# Locating the pressure at which Al2GaInN4 (P-6m2) attains a given band gap

For Al2GaInN4 (P-6m2), the question is which pressure brings the band gap to 2.606 eV, within 0.010 eV. This is answered by calculations with HSE06@PBE in GPAW. Relaxation of the crystal structures had been carried out earlier, with r2SCAN. Runs are limited to 0, 2, 4, 6 and 8 GPa, and no intermediate settings are available.

Starting at 0 GPa, we obtain 2.523 eV. A value that is too low at the outermost setting leaves only one direction for the search. The next run therefore used 4 GPa, and the value obtained was 2.629 eV. The runs at 0 GPa and 4 GPa fall on either side of the target, so we continue at 2 GPa, between them, and find 2.577 eV. None of the available settings gives a result within the tolerance of the target value. The target, 2.606 eV, lies between the results for 2 GPa and 4 GPa, which are adjacent settings. The closest result is 2.629 eV, for 4 GPa, and a straight line between the two results meets the target at about 3.1 GPa.

The following table collects all of these runs in the sequence in which they were performed.

| pressure (GPa) | band gap (eV) |
|---|---|
| 0 | 2.523 |
| 4 | 2.629 |
| 2 | 2.577 |